Which of the crystals that contain silicon has the target mean nearest-neighbour distance?

Among 12 crystals that contain silicon, we want one whose mean nearest-neighbour distance comes to 1.8836 Å, within 0.0300 Å. Calculations run one candidate at a time with r2SCAN+D3(BJ) in VASP 6.6.1. Below is the mean atomic mass for all candidates, known before the search starts.

```
candidate      structure  mean atomic mass (u)
SiPbC2            P6_3mc                    65
NbSi2Bi           P6_3mc                    90
SiGeBi2Te6          P31m                   128
SiSnSe3S            P3m1                    69
LiSi2N3           Cmc2_1                    18
SiGe2C3             P3m1                    35
SiSe2             C222_1                    62
SiP2                Pbam                    30
AlSiPS              P3m1                    30
Si4PbC5             P3m1                    38
SiH                P-3m1                    15
Ba2Si       antifluorite                   101
```

To pick the next candidate, it helps that in earlier results for crystals that contain silicon, those with a higher mean atomic mass mostly had a larger mean nearest-neighbour distance. The first candidate is SiH, and its mean nearest-neighbour distance comes out as 1.4876 Å. Below the target. Si4PbC5 has a higher mean atomic mass, 38 u, and gives 1.8961 Å. So this is the one, and no further candidates need checking.